Problem: at which share of F replaced by Br does the band gap of NaF (rock salt) reach 4.931 eV, within 0.100 eV? We answer this with PBE calculations in Quantum ESPRESSO. Calculations are available only at the following settings: 0, 25, 50, 75 and 100 %.

The first run, at 50 %, gives 4.447 eV. So far the value is below the target. A second point at 75 % gives 4.152 eV. The linear estimate from the last two runs is about 9 %. Taking the nearest setting, 0 %, we find 6.025 eV. With the target between the values for 0 % and 50 %, we choose 25 % in between and find 4.937 eV. This is within the tolerance, so the search ends.

Below, the runs just described are set out in the order they were performed.

```
share replaced (%)  band gap (eV)
50                          4.447
75                          4.152
0                           6.025
25                          4.937
```